We look for a crystal among 12 crystals of three elements with an effective hole mass of 0.627 mₑ, to within 0.040 mₑ. Each run covers one candidate, with PBE+D3(BJ) in VASP. The band gap of each candidate is known from earlier calculations:

```
candidate  structure  band gap (eV)
Al3Ga5Te8       P3m1            0.3
Ga7InSe8        P3m1            0.6
ZrPtS4           P-1            0.9
AlAgCl4         C2/m            2.9
ZrHf2S6        P-3m1            0.7
CuTeBr          Fddd            0.8
Ga4TeSe3          Cm            0.6
Sn2Se3S           Cm            0.5
Be2PI           P3m1            1.5
TaSbC2           R3m            0.7
SiGeP2            Cm            0.4
GaBP2            R3m            0.4
```

Among crystals of three elements, a larger band gap has mostly gone with a larger effective hole mass in earlier results, and the choice follows this.

We start with GaBP2. Its effective hole mass comes out as 0.265 mₑ.

Since the value is too low, we pick ZrHf2S6, whose band gap is larger at 0.7 eV. The result is 0.650 mₑ.

This is the crystal that was looked for, and the search ends.